We want an elastic constant C13 of 94 GPa for GaN (wurtzite), within 1 GPa. The setting to change is the biaxial strain in the (0001) plane. All runs are PBEsol calculations in Quantum ESPRESSO. The available settings are -3, -2, -1 and 0 %. Runs at any other setting are not possible.

The first run, at -1 %, gives 101 GPa.

We are above the target. To find the direction, we also run at -3 %. This gives 116 GPa.

A straight line through the last two runs reaches the target at about -0.1 %. The nearest available setting is 0 %. It gives 94 GPa.

This meets the target. The search is over after three runs.

The table below lists all runs in the order they were made.

\begin{tabular}{lr}
\hline
strain (\%) & C13 (GPa) \\
\hline
-1 & 101 \\
-3 & 116 \\
0 & 94 \\
\hline
\end{tabular}